### Finding the biaxial strain in the (001) plane at which Si3N4 (Fd-3m) reaches a target strain normal to the plane

The aim is to find the biaxial strain in the (001) plane at which Si3N4 (Fd-3m) has a strain normal to the plane of −1.17 %, to within 0.10 %. The runs use PBEsol in Quantum ESPRESSO 7.5. The choice is limited to -1.6, -0.8, +0.8 and +1.6 %. Settings in between can't be run.

Run one is at +0.8 % and yields −0.57 %.

So far the result is too high. We know that a crystal that is stretched in a plane usually gets thinner across it. That points to +1.6 %, which gives −1.14 %.

This meets the target, and we stop.